### Finding the biaxial strain in the (001) plane that gives SnO2 (rutile) a chosen mean nearest-neighbour distance

At which biaxial strain in the (001) plane does the mean nearest-neighbour distance of SnO2 (rutile) come to 2.064 Å, within 0.001 Å? The following runs with PBE in VASP settle this. The workflow can run calculations only at -1.5, -1, -0.5 and 0 %.

At 0 %, the first calculation gives 2.092 Å. The next run uses −0.5 %. It was chosen because the value so far is too high and because stretching a crystal usually moves its atoms apart. The result is 2.084 Å. A straight line through the last two runs reaches the target at about −1.75 %. The nearest setting available is −1.5 %, which gives 2.064 Å. This meets the target within the tolerance, and the search is complete after three runs.